This search determines the biaxial strain in the (010) plane that brings the volume per atom of Ni2PdIrSi4 (Pm) to 13.00 Å³, within 0.01 Å³. Calculations use PBEsol and are performed in VASP. Runs are available only at the following settings: -2, -1, 0, +1 and +2 %.

The first run is made at 0 % and gives 13.18 Å³.
The current result is too high. It is known that stretching a crystal usually gives it more volume. Accordingly, -2 % is chosen next. Result: 13.00 Å³.
This value lies within the tolerance around the target of 13.00 Å³, so the search stops here.